Calculations with PBE+D3(BJ) in VASP, performed for one candidate at a time, were used to find which of 14 point defects in crystals that contain bismuth has a change in volume per atom of -1.53 %, within 0.20 %.

Earlier calculations provide the distance to the site's neighbours for every candidate, as given below.

| candidate | crystal structure | defect | mean distance to neighbours (Å) |
|---|---|---|---|
| BiSBr | Pnma | Cd-doped, cell of 24 atoms | 2.7587 |
| Bi2TeSe | P3m1 | I-doped, cell of 36 atoms | 3.2284 |
| Bi2Se3 | Pnma | 12.5% Cr | 2.8594 |
| BiSb3Te3Se3 | R3m | Zn-doped, cell of 30 atoms | 2.8624 |
| BiSb3Te3S3 | R3m | 16.7% P | 2.6758 |
| Bi5SbTe5Se4 | P3m1 | 25% I | 3.2087 |
| CuBiSCl2 | Cmcm | 16.7% Sn | 2.9802 |
| Bi3Se4 | R-3m | Sb-doped, cell of 28 atoms | 2.9154 |
| SnBi2Sb2Te7 | P-3m1 | 16.7% Si | 2.9174 |
| In2BiSbTe6 | Cm | Pb-doped, cell of 30 atoms | 3.1493 |
| Bi3Sb3Te5Se4 | Cm | S-doped, cell of 30 atoms | 3.0204 |
| BiSe | P-3m1 | 16.7% Sb | 2.9182 |
| BiSbTe3 | P2/m | 12.5% Pb | 3.1865 |
| TaBiSe4 | P-6m2 | Mg-doped, −1.5% biaxial strain in the (0001) plane, cell of 24 atoms | 2.6558 |

The choice of the next candidate was based on earlier results for point defects in crystals that contain bismuth, in which a larger distance to the site's neighbours mostly accompanies a larger change in volume per atom.

We began with CuBiSCl2 with 16.7% Sn, whose change in volume per atom comes out as -0.52 %. Next, Bi2Se3 with 12.5% Cr was chosen for its smaller distance to the site's neighbours of 2.8594 Å, since the previous value was too high. It yields -2.49 %. From the last two results, a straight line meets the target at a distance to the site's neighbours of roughly 2.9183 Å. Among those left, BiSe with 16.7% Sb is nearest with 2.9182 Å, and its result is -1.45 %. Since its value matches the target of -1.53 % within the tolerance, this crystal is the one that was looked for.